The aim is a volume per atom of 27.34 Å³ (tolerance 0.04 Å³) for GaCuTe2 (I-42d), to be reached by adjusting the biaxial strain in the (001) plane. All runs are carried out with the unnamed code at the r2SCAN+D3(BJ)-ATM level. Calculations are available only at the settings -1.6, -0.8, 0, +0.8 and +1.6 %.

The first run, at −1.6 %, gives 26.54 Å³. Because stretching a crystal usually gives it more volume, a value that is too low indicates on which side the search should continue. Accordingly, −0.8 % is tried next, and 26.75 Å³ is obtained.

A linear estimate from the last two results places the target near +1.45 %. The closest setting available is +1.6 %, which yields 27.32 Å³. The target of 27.34 Å³ is thus reached within the tolerance, and the search ends here.